Which of these 13 crystals that contain barium has a mean nearest-neighbour distance of 2.994 Å, within 0.040 Å? We find out by calculating one candidate after another with rSCAN in VASP.

Each candidate with its mean atomic mass, which we already have:

```
candidate,structure,mean atomic mass (u)
BaCaS2,R-3m,60
Ba2PCl,R-3m,85
BaRu2As2,I4/mmm,98
Ba2AsCl,R-3m,96
BaCaMg4P4,P2/m,40
Ba3Zr2TiO9,P-3m1,52
Ba2SbCl,R-3m,108
Ba2TiSnO6,P4mm,54
BaLiBi,P-6m2,118
Ba2NCl,R-3m,81
BaCaMg4As4,P2/m,57
BaAu5,P6/mmm,187
Ba2ZrSnO6,Fm-3m,58
```

Earlier results on crystals that contain barium link the two properties. Where the mean atomic mass is higher, the mean nearest-neighbour distance is mostly larger as well, and this guides which candidate to try.

We start with Ba2ZrSnO6, which gives 2.248 Å. Below target. Next is Ba2SbCl, with a higher mean atomic mass of 108 u. Result: 3.421 Å. The last two results, on a straight line, point to a mean atomic mass of about 90 u. Ba2PCl is closest with 85 u and gives 3.231 Å. The result is above the target, so we move to a lower mean atomic mass. BaCaS2 has 60 u and gives 2.982 Å. So BaCaS2 is the answer, with 2.982 Å. We needed four runs.